Screening crystals of space group Pmmm for density of states near the Fermi level

Calculations with r2SCAN in VASP determine the density of states near the Fermi level of 13 crystals of space group Pmmm, one at a time, until one comes to 0.25 states/eV per atom, within 0.04 states/eV per atom. All calculations use crystal structures relaxed previously with PBE.

The mean atomic mass is already known for each candidate:

| candidate | mean atomic mass (u) |
|---|---|
| FeNi2Pt | 92 |
| Ni3Cu | 60 |
| ScTaB4 | 45 |
| MoSnO4F2 | 40 |
| Ti2TaVSi4 | 55 |
| Ga2Fe3Ag3 | 79 |
| BaSrCoNiO5 | 47 |
| MnNiPdPt | 104 |
| Ni5Pt | 81 |
| Ti2SiGe | 49 |
| TiAlCoMo | 57 |
| Hf2VWSi4 | 88 |
| Pd5Pt | 121 |

Earlier data on crystals of space group Pmmm show that the density of states near the Fermi level is mostly higher where the mean atomic mass is higher. This holds for crystals of space group Pmmm and directs the search. The first candidate is Ga2Fe3Ag3, with a density of states near the Fermi level of 0.67 states/eV per atom. With the value too high, the next candidate is TiAlCoMo, with a lower mean atomic mass (57 u). It yields 1.07 states/eV per atom. Against expectation, TiAlCoMo gives a value further from the target. The mean atomic mass is not the whole story, and further candidates follow. Since the value is above the target, MoSnO4F2 is chosen for its lower mean atomic mass of 40 u. Its result is 0.23 states/eV per atom. This is the crystal sought. The search took three runs.